The task is to find which of 13 crystals that contain niobium has a density of 12.23 g/cm³, within 0.30 g/cm³. The density is calculated for one candidate at a time with MACE-MPA-0 in MACE. The candidates and their known values of the mean atomic mass are listed below.

\begin{tabular}{lrr}
\hline
candidate & structure & mean atomic mass (u) \\
\hline
YScNb2O8 & P1 & 37 \\
Nb4WC5 & R-3m & 62 \\
Ti2NbN3 & P-3m1 & 38 \\
Nb4AlC3 & P6\_3/mmc & 54 \\
Hf5NbN6 & C2/m & 89 \\
ErNbC2 & R-3m & 71 \\
NaLi3Nb4N8 & R-3m & 33 \\
ScNbO2 & R-3m & 42 \\
Nb3CrC2N2 & P-6m2 & 48 \\
KBaZrNbO6 & F-43m & 46 \\
Nb4CoSi & P4/mcc & 76 \\
SrNbAsO6 & P312 & 39 \\
Ta2NbN3 & P-6 & 83 \\
\hline
\end{tabular}

The choice is guided by a trend seen in earlier results for crystals that contain niobium: where the mean atomic mass is higher, the density is mostly higher as well.

For ScNbO2, the first candidate, the calculation gave 6.23 g/cm³. The result falls short of the target. The next candidate is therefore Ta2NbN3, whose mean atomic mass is higher at 83 u. Its result was 12.11 g/cm³. The result matches the target of 12.23 g/cm³, so this is the crystal that was looked for. The search took two runs.